## Finding the biaxial strain in the (001) plane that gives KLaSn2O6 (P4/mmm) the wanted minimum direct gap

My target is a minimum direct gap of 2.60 eV for KLaSn2O6 (P4/mmm), with a tolerance of 0.02 eV. I vary the biaxial strain in the (001) plane and calculate each setting with r2SCAN in VASP 6.6.1. Runs are possible only at 0, +0.8, +1.6 and +2.4 %, so the answer has to come from these settings.

My first calculation was at 0 %. The result is 2.84 eV. Since the first value, taken at one end of the available settings, was too high, the remaining candidates all lie on a single side. Next comes +0.8 %, and it gives 2.72 eV.

From a straight line through the two most recent points, the target should be near +1.60 %. Running at +1.6 %, the closest available setting, gives 2.59 eV. That result, 2.59 eV at +1.6 %, is close enough to 2.60 eV, and the search ends here after three runs.